You want to know what biaxial strain in the (0001) plane brings the band gap of RbYS2 (R-3m) to 3.434 eV, give or take 0.008 eV. I find out with HSE06@PBE in GPAW. The structures come from an earlier relaxation with PBEsol, not with the method used here. Keep in mind that the setup allows -0.8, 0, +0.8 and +1.6 % and nothing else.

I start at 0 % and get 3.331 eV. The value is too low. With only one run I cannot tell the direction, so I try +0.8 % next and get 3.386 eV. Going by a straight line through the last two points, the target lies at about +1.50 %. So I take +1.6 %, the nearest setting, which gives 3.437 eV. That result is close enough to 3.434 eV, and the search ends after three runs.

The table below lists all the runs I describe above, in the order I ran them.

| strain (%) | band gap (eV) |
|---|---|
| 0 | 3.331 |
| 0.8 | 3.386 |
| 1.6 | 3.437 |